Screening crystals with the fluorite structure for a target density

Among 8 crystals with the fluorite structure, a crystal with a density of 5.939 g/cm³, within 0.300 g/cm³, was sought. Candidates were calculated one after another with PBE in VASP 6.6.1.

The following table lists the known mean atomic mass of each candidate.

```
candidate,mean atomic mass (u)
InAu2,169.6
BP2,24.3
CsBe2,50.3
CaRe2,137.5
MoBi2,171.3
MoSb2,113.2
MnAg2,90.2
MoAs2,81.9
```

For crystals with the fluorite structure, a higher mean atomic mass had mostly coincided with a higher density in earlier results, so candidates were selected with this in mind.

Starting with CsBe2, the density was found to be 1.808 g/cm³. The value fell short of the target, and MoSb2, whose mean atomic mass of 113.2 u was higher, was calculated next. It gave 7.852 g/cm³. A straight line through the last two results gave about 93.3 u for the mean atomic mass at the target. The candidate left closest to this was MnAg2, at 90.2 u, and it gave 7.377 g/cm³. As the result lay above the target, MoAs2 was taken next for its lower mean atomic mass of 81.9 u, and it gave 7.064 g/cm³. No candidate was found to meet the requirement. From the computed values and the search rule, the mean atomic mass of the wanted crystal was expected to lie between 50.3 u and 81.9 u. None of the candidates not yet calculated fell there. The best result remained 7.064 g/cm³, obtained for MoAs2, after four runs in total.